The question is at which strain along [010] under uniaxial stress the mean nearest-neighbour distance of Si3Ge2C (Imm2) equals 2.1337 Å, to within 0.0004 Å. It is answered by GFN1-xTB calculations carried out in tblite. Runs are available only at the following settings: -2, -1, 0, +1 and +2 %.

Run 1, at 0 %: 2.1295 Å. Because stretching a crystal usually moves its atoms apart, and the value obtained so far is too low, the search moves to +2 %. This run gives 2.1335 Å. The search is terminated: the tolerance is satisfied after two runs.